# Cs2CdSnI6 (P4/m): adjusting biaxial strain in the (100) plane to reach a target band gap

This search concerns Cs2CdSnI6 (P4/m): which biaxial strain in the (100) plane gives a band gap of 0.782 eV, within 0.007 eV? Each run is an AM05 calculation in VASP 6.6.1. All structures used here come from a prior relaxation with PBE. Only the settings -0.75, 0, +0.75 and +1.5 % are available, so the search is limited to these values.

At 0 %, the first result is 0.695 eV. That is too low. One run does not show which way to go, so a second run follows at -0.75 %. It gives 0.642 eV. The linear estimate from the last two runs puts the target near +1.23 %. We run at +1.5 %, the closest setting available, and get 0.782 eV. That is within the tolerance, and the search ends after three runs.